# Target lattice parameter b of H2C4SN (P2_1/c) and the corresponding pressure

This memo sets out a search for the pressure giving H2C4SN (P2_1/c) a lattice parameter b of 15.6840 Å within 0.0100 Å, using r2SCAN+D3(BJ) calculations in the unnamed code. Only the settings 0, 2, 4 and 6 GPa are available for calculation.

The first run, at 6 GPa, gives 15.6540 Å.

It is known that pressure usually shortens the lattice parameters. As the present value is too low, the next run uses 4 GPa, which returns 15.7242 Å.

The search ends without a match. Settings 4 GPa and 6 GPa are adjacent and bracket the target of 15.6840 Å, yet both fall outside tolerance. 6 GPa comes closest with 15.6540 Å, and linear interpolation places the target at roughly 5.1 GPa.